### Selection by density among crystals of space group R-3m

The search concerns which of 12 crystals of space group R-3m has a density of 3.810 g/cm³ to within 0.300 g/cm³. Candidates are evaluated one by one using PBE+rVV10L in VASP. Known values of the mean atomic mass are given for all candidates in the following table.

```
candidate    mean atomic mass (u)
CaLi4CdSi2                     30
Bi2Te3                        160
LiInSe2                        70
Ta2Mo3                        130
CaLi4CdGe2                     41
AlAg                           67
ZrWN2                          76
InP3                           52
NbAg                          100
GeP3                           41
AlCu                           45
PbAs2Te2Se2                   110
```

Among crystals of space group R-3m, a higher density has mostly been found together with a higher mean atomic mass in earlier work. The selection is guided accordingly.

The first candidate, Ta2Mo3, yields a density of 13.031 g/cm³.

The result lies above the target, and the next candidate is therefore CaLi4CdSi2, whose mean atomic mass is lower at 30 u. A value of 2.886 g/cm³ is obtained.

As the result is too low, CaLi4CdGe2 is calculated next, its mean atomic mass of 41 u being higher. It yields 3.803 g/cm³.

This result is within the tolerance, so this crystal was identified as the one sought.